The target is a volume per atom of 16.334 Å³ for ZrTiSi2Ge2 (P2), to within 0.030 Å³. The setting varied is biaxial strain in the (001) plane, and each run uses r2SCAN in VASP. The data cover the settings -1, -0.5, 0, +0.5 and +1 % and no others.

A first calculation at −1 % returns 15.931 Å³. So far the result is too low, and stretching a crystal usually gives it more volume. The search therefore moves to −0.5 %, which gives 16.060 Å³.

On a straight line through the previous two results the target falls at about +0.56 %. Running at +0.5 %, the nearest setting, gives 16.322 Å³. With that, the result lies within the tolerance, and the search stops after three runs.